Screening crystals of space group C2/m by Young's modulus

Looking for a Young's modulus of 116 GPa within 10 GPa among 13 crystals of space group C2/m, calculating one candidate at a time with PET-OMAD-S in UPET. For a start, here is the volume per atom of each candidate from earlier calculations.

```json
[
  {"candidate": "Ti6C5", "volume per atom (Å³)": 10.9},
  {"candidate": "Mo6C5", "volume per atom (Å³)": 10.7},
  {"candidate": "Cd2PdPt", "volume per atom (Å³)": 16.8},
  {"candidate": "VW2Si4Ge2", "volume per atom (Å³)": 13.6},
  {"candidate": "NaLi2Rh3O6", "volume per atom (Å³)": 9.9},
  {"candidate": "Al2GaCu3S6", "volume per atom (Å³)": 18.4},
  {"candidate": "Ge4Te2SeS", "volume per atom (Å³)": 22.9},
  {"candidate": "ZrTiW2C4", "volume per atom (Å³)": 10.7},
  {"candidate": "Zr5HfN6", "volume per atom (Å³)": 11.7},
  {"candidate": "Ta5NbC6", "volume per atom (Å³)": 11.0},
  {"candidate": "Ca6As2PI3", "volume per atom (Å³)": 29.4},
  {"candidate": "Y2Ge2O7", "volume per atom (Å³)": 14.0},
  {"candidate": "TiAl4Mo", "volume per atom (Å³)": 15.1}
]
```

Among crystals of space group C2/m, a larger volume per atom mostly goes with a lower Young's modulus in earlier results. We use that to guide the choice. Run 1 is Ca6As2PI3, and the Young's modulus comes out as 49 GPa. That falls short. Trying a smaller volume per atom with Ge4Te2SeS (22.9 Å³) gives 81 GPa. From a straight line through the last two results, we'd want a volume per atom near 15.8 Å³. TiAl4Mo comes nearest (15.1 Å³) and gives 196 GPa. The linear estimate points to a volume per atom of about 20.5 Å³. Closest among the rest is Al2GaCu3S6, with 18.4 Å³. Result: 56 GPa. A straight line through the last two results puts the target at a volume per atom of about 17.0 Å³. Of those left, Cd2PdPt (16.8 Å³) is closest, and it gives 123 GPa. That matches 116 GPa within the tolerance, so this is our crystal.